The aim is to find the pressure that brings the minimum direct gap of BN (P6_3/mmc) to 3.39 eV, to within 0.04 eV. Calculations use PBEsol in GPAW 26.7.0. Geometries were relaxed with rev-vdW-DF2 before the runs reported here. We can run at 0, 1.5, 3 and 6 GPa only.

We start at 3 GPa and obtain 3.18 eV. That is too low, and one run does not show which way to go, so a second run follows at 0 GPa. It gives 3.47 eV. Linearly, the last two runs point to about 0.8 GPa. Running at 1.5 GPa, the nearest available, yields 3.29 eV. Closest to 3.39 eV is 0 GPa, with 3.47 eV, but it still lies outside the tolerance, as does its neighbour in the pair 0 GPa and 1.5 GPa. The target lies between their results. Drawing a straight line between them, it would be met at about 0.7 GPa.